Calculations with r2SCAN+D3(BJ) in GPAW are used to locate the share of Ga replaced by Al at which Ga2O3 (R-3c) has a band gap of 3.706 eV, within 0.200 eV. The geometries had been optimized with PBE prior to the calculations reported here. Calculations are available only at 0, 25, 50, 75 and 100 %.

The first run, at 0 %, gives 2.992 eV. A value that is too low at the extreme setting of the range leaves only one direction open. The search continued with 50 % and obtained 4.332 eV. A linear estimate from the last two runs places the target near 27 %. The closest setting that can be used is 25 %, and it yields 3.686 eV. The result is close enough to 3.706 eV to lie within the tolerance, so the search stops here.